The task is to find the share of Ti replaced by Zr for which the density of HfTi3Si3Ge (Pm) equals 7.097 g/cm³, allowing 0.040 g/cm³. Runs are done with r2SCAN in the unnamed code. Possible settings for the runs: 0, 33.3, 66.7 and 100 % only.

Run 1, at 0 %, gives 6.367 g/cm³.

A value below the target at the end of the range leaves only one direction open. The run with 66.7 % comes next and gives 6.873 g/cm³.

A straight line through the last two runs reaches the target at about 96 %. Nearest available setting is 100 %, which gives 7.121 g/cm³.

That meets the target of 7.097 g/cm³ within tolerance. No further runs needed.